Which biaxial strain in the (001) plane brings the maximum zone-centre phonon frequency without LO shift of CaClF (P4/nmm) to 349.13 cm⁻¹, within 0.80 cm⁻¹? Calculations with LDA, carried out in Quantum ESPRESSO 7.5, settle this. Only the settings -1.5, -0.75, 0, +0.75 and +1.5 % can be computed.

A first calculation at -1.5 % gives 366.14 cm⁻¹.

With the first run at the edge of the range and its value too high, one side of the range is closed. The next run is at 0 %. Its value is 357.39 cm⁻¹.

A linear estimate from the last two runs puts the target near +1.42 %. We run at +1.5 %, the closest available setting, and obtain 349.52 cm⁻¹.

This meets the target of 349.13 cm⁻¹ within the tolerance. The search stops after three runs.